At which biaxial strain in the (001) plane does the volume per atom of VIn2PO8 (Amm2) come to 12.933 Å³, within 0.030 Å³? This was determined from PBEsol calculations in VASP. Only the settings 0, +1.2, +2.4 and +3.6 % are accessible in the present set of runs.

Our initial setting of 0 % gives 12.873 Å³.

At this stage the result was too low. It is known that stretching a crystal usually gives it more volume, so +1.2 % was chosen next, giving 13.043 Å³.

No setting reached the target of 12.933 Å³. The neighbouring settings 0 % and +1.2 % bracket it, but neither result lies within the tolerance. The closest is 0 %, with 12.873 Å³, and linear interpolation between the two results places the target at about +0.4 %.